The task is to find which of 11 sheets that contain tantalum has a work function of 4.98 eV, within 0.04 eV. The work function is calculated for one candidate at a time, with PBE+D3(BJ) in GPAW.

For each candidate, the mean nearest-neighbour distance is already known from previous calculations. The table collects these values.

| candidate | form | mean nearest-neighbour distance (Å) |
|---|---|---|
| TaSnSe4 | 2 layers | 2.61 |
| TaNbPdS6 | 2 layers | 2.40 |
| Ta2NiS5 | single layer | 2.34 |
| Hf3TaSe5S3 | 2 layers | 2.56 |
| TaSnSe2S2 | 2 layers | 2.55 |
| Zr3TaSe8 | single layer | 2.65 |
| HfTaTe4 | single layer | 2.82 |
| TaVTe4 | single layer | 2.73 |
| TaSnS4 | 2 layers | 2.49 |
| TaS2 | turned 180°, S over a hollow | 2.47 |
| Ta2PdS6 | 2 layers | 2.41 |

Within sheets that contain tantalum, the work function is mostly smaller where the mean nearest-neighbour distance is larger. This rule from earlier results directs the search.

TaSnS4 is calculated first. It gives 5.57 eV.

This result is too high. A crystal with a larger mean nearest-neighbour distance is therefore next. This is Zr3TaSe8, with a mean nearest-neighbour distance of 2.65 Å. It gives 5.04 eV.

The result is too high. So the search turns to a larger mean nearest-neighbour distance. The choice is TaVTe4, at 2.73 Å. Its result is 4.47 eV.

The search ends without a match. The results so far place the wanted mean nearest-neighbour distance between 2.65 Å and 2.73 Å. None of the untried candidates has a mean nearest-neighbour distance in that range. The closest result is that of Zr3TaSe8, at 5.04 eV. The search used three runs in total.